For AlN (zinc blende), we search for the biaxial strain in the (110) plane that gives a minimum direct gap of 3.90 eV within 0.03 eV. The runs use PBE in Quantum ESPRESSO 7.5. Calculations are available only at -1.6, -0.8, 0, +0.8 and +1.6 %.

We start at +0.8 %. This gives 3.83 eV.

Too low so far. With one run, the way is unclear. We test -0.8 %, which gives 4.05 eV.

Drawing a straight line through the last two results points to about +0.29 %. At the nearest setting, 0 %, the result is 3.99 eV.

No setting meets the tolerance. The target of 3.90 eV lies between the results for 0 % and +0.8 %, two neighbouring settings. The closer one is +0.8 %, with 3.83 eV. A straight line between the two results reaches the target near +0.45 %.